The aim is to find, among 10 crystals of space group I4mm, one with an effective hole mass of 1.78 mₑ within 0.05 mₑ. Candidates are calculated one at a time with PBE in VASP. The band gap of every candidate is known from previous calculations and is tabulated as follows.

| candidate | band gap (eV) |
|---|---|
| LaYZnO4 | 0.7 |
| Sr2CaZr2O7 | 3.1 |
| YGaPbO4 | 1.6 |
| CaTi2PbO6 | 2.1 |
| ScAlGaN3 | 0.8 |
| Sr2CaTi2O7 | 1.8 |
| SrScGaO4 | 3.1 |
| ZrHfPb2O6 | 2.3 |
| Sr2CaHf2O7 | 3.6 |
| Ba3SrCl4F4 | 5.5 |

Previous calculations on crystals of space group I4mm show a tendency for the effective hole mass to be larger when the band gap is larger, and this informs the selection.

The search begins with YGaPbO4. Its effective hole mass is calculated as 0.49 mₑ.

The result falls short of the target, so the search turns to a larger band gap. With Ba3SrCl4F4, whose band gap is 5.5 eV, the value is 1.80 mₑ.

This matches the target of 1.78 mₑ within the tolerance, so the search is complete.